### Share of S replaced by Te as a control on the band gap of Cd2SeS (P3m1)

Goal: a band gap of 0.312 eV for Cd2SeS (P3m1), within 0.010 eV, by choice of share of S replaced by Te. The runs are done with PBEsol in VASP. The calculations can be set up for the following settings and no others: 0, 25, 50, 75 and 100 %.

The first run, at 100 %, gives 0.151 eV. The first result, taken at an end of the range, was too low. This leaves only one direction open. Running with 50 % gives 0.348 eV.

We now know the answer lies between 50 % and 100 %. At 75 % the result is 0.316 eV. The deviation from the target of 0.312 eV is within the tolerance, so no further runs are needed. The exact value 0.312 eV would lie at about 75.6 %, interpolating between the runs.